Problem: which of 13 crystals that contain oxygen has a volume per atom of 10.041 Å³, within 0.200 Å³? We calculate the volume per atom one candidate at a time, with MACE-MPA-0+D3(BJ) in MACE 0.3.16.

Each candidate's mean atomic mass is given below. These values are known before the search begins.

| candidate | structure | mean atomic mass (u) |
|---|---|---|
| Hf2SiSnO8 | Pm | 53 |
| MgTaVO6 | Amm2 | 39 |
| AlCuO2 | R-3m | 31 |
| La2SeO6 | C2/c | 50 |
| Al2GaInCu4O8 | P2/m | 39 |
| Zn2AlGa2InO8 | Cm | 39 |
| GePbCO | P3m1 | 77 |
| KTaAlBiO6 | P4mm | 55 |
| La2ZnO4 | I4/mmm | 58 |
| HfSnO4 | Cmmm | 60 |
| KLaHf2O6 | Pmm2 | 63 |
| ScAlGa2O6 | R3 | 31 |
| BaSrHfTiO6 | Pmmm | 55 |

Earlier results for crystals that contain oxygen show a trend. Those with a higher mean atomic mass mostly have a larger volume per atom. We use this to guide the choice.

The first candidate is MgTaVO6. Its volume per atom comes out as 16.210 Å³. Too high. Next comes AlCuO2, with a lower mean atomic mass of 31 u. It yields 10.068 Å³. This lies within the tolerance. The search therefore stops at this crystal.